## ScIn3O6 (R3): biaxial strain in the (0001) plane required for a specified volume per atom

This search looks for the biaxial strain in the (0001) plane that brings the volume per atom of ScIn3O6 (R3) to 12.685 Å³, to within 0.020 Å³, using PBE calculations in VASP 6.6.1. The set of permitted settings is limited to -3, -2, -1 and 0 %.

Starting at 0 %, the run returns 12.956 Å³. The current value is too high. Since stretching a crystal usually gives it more volume, the next run uses -2 %, which gives 12.696 Å³. The target of 12.685 Å³ is met within the tolerance after two runs.